Selecting a crystal from crystals that contain tellurium by its cohesive energy

This section asks which of 12 crystals that contain tellurium reaches a cohesive energy of 2.72 eV/atom, to within 0.03 eV/atom. Candidates are calculated one by one with RPA@HF in VASP 6.6.1. The geometries used here come from an earlier relaxation with r2SCAN. The candidates and their known mean atomic masses are listed below.

| candidate | structure | mean atomic mass (u) |
|---|---|---|
| LiAlTe2 | P3m1 | 72.28 |
| ZnCdTeSe | Pmm2 | 96.09 |
| LiInTe2 | P3m1 | 94.24 |
| In2TeS4 | I4/m | 69.35 |
| MgTe | NiAs type | 75.95 |
| BeCdTeSe | Pmm2 | 82.00 |
| TeO3 | R-3c | 43.90 |
| TeSO6 | R-3 | 31.96 |
| InTlTeS4 | I-4 | 82.15 |
| ZnBeTe2 | R3m | 82.40 |
| HgZnTe2 | P-4m2 | 130.29 |
| TeSeO6 | R-3 | 37.82 |

For crystals that contain tellurium, earlier results link mean atomic mass and cohesive energy. Those with a higher mean atomic mass mostly have a lower cohesive energy. This relation guides the choice.

1. MgTe is calculated first. The result is 2.76 eV/atom.
2. The result is above the target. The next candidate, BeCdTeSe, has a higher mean atomic mass of 82.00 u and gives 2.78 eV/atom.
3. The rule of thumb fails for BeCdTeSe, whose result moved away from the target. The mean atomic mass does not determine everything. Since the result is too high, ZnBeTe2 is chosen next for its higher mean atomic mass of 82.40 u. It yields 2.71 eV/atom.

This value is within the tolerance. The search thus ends after three runs with this crystal.